# Tuning the lattice parameter c of NbW2MoSe8 (Imm2) by pressure

For NbW2MoSe8 (Imm2), at which pressure does the lattice parameter c come to 5.7499 Å within 0.0040 Å? This is settled by PBE+D3(BJ) calculations in VASP. Only 0, 1.5, 3 and 4.5 GPa are on offer as run settings.

First run at 1.5 GPa: 5.7176 Å. 0 GPa was chosen next because pressure usually shortens the lattice parameters and the last value was too low. It comes out at 5.7477 Å. This meets the target of 5.7499 Å to within the tolerance, and the search ends.